GPAW calculations with PBE+D3(BJ) guide the search. The target is a density of 4.91 g/cm³ for Ga2SbP (P-4m2), within 0.01 g/cm³. We vary the biaxial strain in the (001) plane. Only a fixed set of settings is available: 0, +1, +2 and +3 %.

Run one uses 0 % and yields 4.96 g/cm³. Our current result is too high. Because stretching a crystal usually lowers its density, we choose +2 % next. That run gives 4.86 g/cm³.

We draw a straight line through the last two results. It hits the target near +1.0 %. We run at +1 %, the closest setting, and get 4.91 g/cm³. We are within the tolerance now, and the search stops after three runs.